# Selecting from crystals of space group Fd-3m by density

The density is to be 4.040 g/cm³, within 0.400 g/cm³, for one of 11 crystals of space group Fd-3m. Candidates are calculated singly with MACE-MPA-0, using MACE.

The table gives the known mean atomic mass of each candidate.

```
candidate  mean atomic mass (u)
HfNbC2                     73.9
Hg2Ru2O7                   65.0
Fe3Mo3N                    67.1
Nb2Cd2O7                   47.5
Ga3Te4                    102.8
Ta3Ni2Si                  114.7
Ta2C                      124.6
ScAlN2                     25.0
KFe2S6                     38.1
Sn2Bi2O7                   69.8
RbTe2O6                    48.5
```

In earlier results for crystals of space group Fd-3m, the mean atomic mass and density mostly rise together, a higher mean atomic mass going with a higher density. This shapes the choice.

The calculation for Hg2Ru2O7, taken first, gives 8.518 g/cm³. Since the value exceeds the target, we choose a lower mean atomic mass: ScAlN2 (25.0 u), which gives 4.136 g/cm³. That matches the target within the tolerance, and the search is complete after two runs.